The minimum direct gap of Si5Ge3 (Amm2) should come to 1.118 eV, within 0.008 eV. The question is which strain along [010] under uniaxial stress achieves this. Runs with HSE06@PBE in GPAW are used to find out. The geometries were not relaxed in these runs. They had been relaxed with LDA before. Settings are fixed in advance. They are -2.4, -1.6, -0.8 and 0 %, and runs are possible at these only.

The opening run uses −0.8 %. It yields 1.101 eV.

The value is too low. With only one run, the right direction is unclear. The second run, at 0 %, gives 1.120 eV.

That is close enough to 1.118 eV. No further runs are needed.

Exactly 1.118 eV would lie at about −0.084 %. This follows from interpolation between the runs.